Problem: which of 11 crystals of four elements has a band gap of 3.35 eV, within 0.10 eV? The band gap is calculated with LDA in SIESTA, one candidate at a time. All structures come from an earlier relaxation with HSE06, a different method. Each candidate's mean atomic mass is listed here:

```json
[
  {"candidate": "SnPb4TeSe4", "structure": "R3m", "mean atomic mass (u)": 139},
  {"candidate": "Sc3In3WO12", "structure": "R3", "mean atomic mass (u)": 45},
  {"candidate": "Ba4TiRuO8", "structure": "Cmmm", "mean atomic mass (u)": 59},
  {"candidate": "Sc3Ga3WO12", "structure": "R3", "mean atomic mass (u)": 38},
  {"candidate": "Ca8Bi3SbO2", "structure": "Amm2", "mean atomic mass (u)": 79},
  {"candidate": "AlGaAg2Se4", "structure": "I-4", "mean atomic mass (u)": 79},
  {"candidate": "YCu3Bi2O6", "structure": "C2/m", "mean atomic mass (u)": 66},
  {"candidate": "MgSnPbSe3", "structure": "P3m1", "mean atomic mass (u)": 98},
  {"candidate": "Sc3Al3WO12", "structure": "R3", "mean atomic mass (u)": 31},
  {"candidate": "AlGaAg2O4", "structure": "P-3m1", "mean atomic mass (u)": 47},
  {"candidate": "Sc2CuAgO4", "structure": "P2/m", "mean atomic mass (u)": 41}
]
```

For crystals of four elements, earlier results suggest that a higher mean atomic mass mostly comes with a smaller band gap. The candidates are picked with this in mind.

First comes Ca8Bi3SbO2. Its band gap is 0.88 eV. That is too low, so a crystal with a lower mean atomic mass comes next: Sc3Al3WO12, with a mean atomic mass of 31 u. It gives 3.43 eV. Here the crystal meets the target of 3.35 eV, and no further candidates need checking.